Films with (11-20) faces: selection by ionisation energy

Search among 12 films with (11-20) faces for an ionisation energy of 4.676 eV (tolerance 0.050 eV). Each candidate run separately, PBE in CP2K 2026.2.

Earlier calculations give the following band gap for the candidates.

| candidate | crystal structure | film | band gap (eV) |
|---|---|---|---|
| RbKGeF6(11-20) | P3m1 | 8.8 Å | 5.156 |
| Cd5SeS4(11-20) | R3m | 6.3 Å | 1.738 |
| AlBN2(11-20) | P3m1 | 8.6 Å | 2.780 |
| In2SbP(11-20) | P3m1 | 13.3 Å | 0.474 |
| Ga3Sb2As(11-20) | P3m1 | 4.3 Å | 1.103 |
| AlGaIn2N4(11-20) | P3m1 | 8.4 Å | 0.816 |
| In2PN(11-20) | P3m1 | 5.8 Å | 0.541 |
| KCaCO3F(11-20) | – | 8 Å, O at the surface | 3.846 |
| YBiO3(11-20) | P3m1 | 7.5 Å | 2.605 |
| Zn5TeSe2S2(11-20) | R3m | 4.0 Å | 2.718 |
| Ga2AsP(11-20) | R3m | 8.0 Å | 1.191 |
| NaCaLaI6(11-20) | P312 | 4.0 Å | 2.747 |

Earlier results for films with (11-20) faces show that a larger band gap mostly goes with a higher ionisation energy. This guides the choice of candidates here.

Start with NaCaLaI6(11-20): 6.017 eV.

Too high, so the search moves to a smaller band gap. In2PN(11-20), with 0.541 eV, gives 5.189 eV.

Above target. The next candidate, In2SbP(11-20), has a smaller band gap of 0.474 eV and returns 4.706 eV.

Accepted as the crystal looked for. Total: three runs.